Searching crystals that contain yttrium for a chosen static permittivity

This search goes through 11 crystals that contain yttrium to find a static permittivity of 48.18, within 1.00. One candidate is calculated at a time, using r2SCAN in the unnamed plane-wave code.

The table below gives the minimum direct gap of every candidate, taken from earlier calculations.

| candidate | structure | minimum direct gap (eV) |
|---|---|---|
| YSc3InN5 | R3m | 1.712 |
| YSc2AlN4 | R3m | 1.750 |
| PaYO4 | I4_1/amd | 3.385 |
| YAgO2 | P6_3/mmc | 3.223 |
| YAuO2 | P6_3/mmc | 3.066 |
| YSc2GaN4 | R3m | 1.849 |
| Na3Y2ScO6 | C2/m | 5.029 |
| Y2InN3 | P-3m1 | 2.361 |
| BaYSe2F | P4/mmm | 2.226 |
| YScIn2N4 | R-3m | 2.383 |
| YSc2InN4 | R3m | 1.919 |

The search relies on a trend seen in earlier results for crystals that contain yttrium. Those with a larger minimum direct gap mostly have a lower static permittivity.

1. The search starts with Na3Y2ScO6, which gives 14.67.
2. The value lies below the target, so the next candidate needs a smaller minimum direct gap. YAgO2, with 3.223 eV, gives 9.92.
3. Contrary to the rule of thumb, YAgO2 takes the value away from the target. So the minimum direct gap does not settle everything. The search proceeds. Since the value is too low, YSc3InN5 is chosen next for its smaller minimum direct gap, 1.712 eV. It gives 48.21.

The result meets the target value 48.18. This crystal is the one sought, found after three runs.